The task is to find the biaxial strain in the (110) plane at which GaInSb2 (P-4m2) has a volume per atom of 31.69 Å³, within 0.08 Å³. Calculations with PBE+D3 in CP2K provide the answer. Only the settings -4.5, -3, -1.5 and 0 % are available for runs.

Run one uses 0 % and returns 32.67 Å³. So far the result is too high. We know that stretching a crystal usually gives it more volume. This tells us which side to search, and the next run uses −1.5 %, which gives 32.19 Å³. A straight line through the two latest points meets the target at roughly −3.1 %. At −3 %, the nearest setting, the result is 31.66 Å³. This lies within the tolerance, so the search stops.

The table below lists every run described above, in the order in which they were made.

| strain (%) | volume per atom (Å³) |
|---|---|
| 0 | 32.67 |
| −1.5 | 32.19 |
| −3 | 31.66 |